Here is the search for an elastic constant C33 of 62 GPa, within 10 GPa, among 9 crystals of space group I4mm. The elastic constant C33 was calculated for one candidate at a time, with MACE-MPA-0+D3(BJ) in MACE 0.3.16.

For each candidate, the volume per atom is known from earlier work, and I've listed it below.

```
candidate,volume per atom (Å³)
YGaPbO4,12.943
Sc3AlGaN5,10.461
ScBiSO2,15.304
ScBiSeO2,16.450
Na2TlAgO2,17.367
ZnPb3O4,18.653
ScBiTeO2,17.924
Y2Sc2InN5,12.916
ZnSn7O8,17.703
```

For crystals of space group I4mm, previous results suggest that where the volume per atom is larger, the elastic constant C33 is mostly lower. I let that guide the search.

The first candidate was YGaPbO4, with an elastic constant C33 of 153 GPa. Too high, so I moved to a crystal with a larger volume per atom, namely ScBiSO2 (15.304 Å³), which gave 152 GPa. With the result too high, I turned to ZnSn7O8, which has a larger volume per atom (17.703 Å³), and obtained 57 GPa. So this is the crystal in question, and the search ended after three runs.